**Target band gap within crystals that contain oxygen: candidate search**

Among 12 crystals that contain oxygen, one with a band gap of 1.173 eV within 0.100 eV is searched for. Each candidate is calculated in turn with PBE+D3 using SIESTA 5.4.2. Each candidate is listed below together with its known mean atomic mass.

| candidate | structure | mean atomic mass (u) |
|---|---|---|
| ZnCdP2O6 | R3 | 33.57 |
| LiAlO2 | R-3m | 16.48 |
| CsRb3Na2O6 | Pmm2 | 44.27 |
| Si2SnS2O4 | P1 | 33.67 |
| SnO2 | P4_2/mnm | 50.24 |
| InCuO2 | R-3m | 52.59 |
| Ag3AsO3 | R3c | 63.79 |
| LiAuO | I4/mmm | 73.30 |
| AlGaO3 | R-3 | 28.94 |
| Cd4SiSnO8 | P2/m | 51.74 |
| ZnSnO3 | R-3 | 46.42 |
| CdO | zinc blende | 64.20 |

Earlier results for crystals that contain oxygen show that those with a higher mean atomic mass mostly have a smaller band gap. This is used to guide the choice of candidates.

The first candidate is CdO, with a band gap of 0.000 eV.

Too low. A lower mean atomic mass is chosen next, that of InCuO2 (52.59 u), which yields 0.175 eV.

Since the value is too low, ZnSnO3 is calculated next for its lower mean atomic mass of 46.42 u. The result is 1.181 eV.

This crystal is therefore the one that was sought, and the search ends.